Finding the pressure that gives MgS (rock salt) a target minimum direct gap

Using r2SCAN+D3(BJ)-ATM in the unnamed plane-wave code, the pressure was adjusted from run to run to bring the minimum direct gap of MgS (rock salt) to 5.03 eV, within 0.05 eV. The available settings are limited to 0, 2.5, 5 and 10 GPa.

The search begins at 0 GPa, which yields 4.76 eV. An undershoot at the very first run, which used the outermost setting, leaves a single direction open. Moving one step in that direction, to 2.5 GPa, gives 5.01 eV. The value is accepted, being within the tolerance, and the search ends.